## Adjusting pressure to reach a set band gap for SO2 (Aea2)

Objective: a band gap of 5.528 eV ± 0.030 eV for SO2 (Aea2), reached by adjusting the pressure. Method: PBE0-1/3, run in VASP. The geometries were taken from a previous relaxation with HSE06+D3. Only 0, 1, 2 and 3 GPa are available as settings for the runs.

Starting at 0 GPa, the result is 6.114 eV. Setting 2 GPa was chosen next. The first run, at the end of the available range, had given a value above the target, which leaves only settings on one side. The run with 2 GPa gives 5.673 eV. A straight line through the two latest points meets the target near 2.7 GPa, so 3 GPa is chosen. Result: 5.518 eV. This agrees with the target within tolerance, which ends the search.